Among 15 crystals of space group Immm, one is sought whose formation energy equals -1.46 eV/atom to within 0.08 eV/atom. Calculations with PBEsol in GPAW are made for a single candidate at a time.

The mean atomic mass is already known for every candidate and is listed below.

<table>
<tr><th>candidate</th><th>mean atomic mass (u)</th></tr>
<tr><td>Al2GaInTe3Se</td><td>88</td></tr>
<tr><td>Zr2HfN3</td><td>67</td></tr>
<tr><td>LaY2Se3</td><td>92</td></tr>
<tr><td>Al6Co2Pt</td><td>53</td></tr>
<tr><td>Ta2WMo</td><td>160</td></tr>
<tr><td>ZnPb2S3</td><td>96</td></tr>
<tr><td>Mg3SeS2</td><td>36</td></tr>
<tr><td>Zr2HfC3</td><td>66</td></tr>
<tr><td>Cd2SnTeSe2</td><td>105</td></tr>
<tr><td>Ag2Au3</td><td>161</td></tr>
<tr><td>CoMo3</td><td>87</td></tr>
<tr><td>Cs2PtS2</td><td>105</td></tr>
<tr><td>Co2Ni3Si10</td><td>38</td></tr>
<tr><td>HfGeSn2O8</td><td>51</td></tr>
<tr><td>Pd3Ir2</td><td>141</td></tr>
</table>

The choice is guided by earlier results for crystals of space group Immm, in which a higher mean atomic mass usually accompanies a higher formation energy. CoMo3 is taken first, and its formation energy is 0.17 eV/atom. The result lies above the target. The next choice, Mg3SeS2, has a lower mean atomic mass of 36 u and gives -1.41 eV/atom. With this the search is complete after two runs: this is the crystal required.